Our aim is to tune the biaxial strain in the (0001) plane until the volume per atom of Li2AuP (P6_3/mmc) equals 15.737 Å³ within 0.060 Å³, with every step computed using MACE-MPA-0 in MACE 0.3.16. A run is possible at each of -1.2, 0, +1.2 and +2.4 %, and these are the only settings we can use.

At 0 %, the initial run gives a value of 15.619 Å³. The result up to this point is too low. It is known that stretching a crystal usually gives it more volume, so the setting has to be shifted accordingly, and with +1.2 % the calculation gives 15.923 Å³. No available setting reaches the target. The two neighbouring settings 0 % and +1.2 % bracket 15.737 Å³, yet both results miss it by more than the tolerance. Of these, 0 % comes closest with 15.619 Å³, and a linear interpolation places the target at about +0.5 %.